Using PET-MAD-S 1.6 in UPET, we vary the biaxial strain in the (10-10) plane for MgCd2S3 (P6_3mc) until its in-plane stress comes to 1.638 GPa, within 0.200 GPa. Keep in mind that runs can be done only at -2, -1, +1 and +2 %.

Starting at −2 %, we get −1.488 GPa. The current result is too low. We know that more stretching needs more tensile stress, so we move to +1 %, and the value there is 0.801 GPa. From the last two runs, a linear estimate places the target at about +2.1 %. At +2 %, the nearest available setting, we obtain 1.598 GPa. That is within the tolerance, which ends the search after three runs.